This search aimed to find the pressure that brings the volume per atom of Ta3AlCo8 (C2/m) to 12.08 Å³, within 0.01 Å³. All runs used PET-OMat-S in UPET. Runs were only possible at 0, 1.5, 3 and 4.5 GPa.

The search began at 1.5 GPa. The result was 12.23 Å³. Because pressure lowers the volume per atom and the last result was too high, the next setting followed directly: 3 GPa. Its run gave 12.15 Å³. The last two runs, joined by a straight line, pointed to about 4.3 GPa. The next run was at 4.5 GPa, the nearest available setting, and gave 12.08 Å³. That result met the target of 12.08 Å³, and no further runs were made.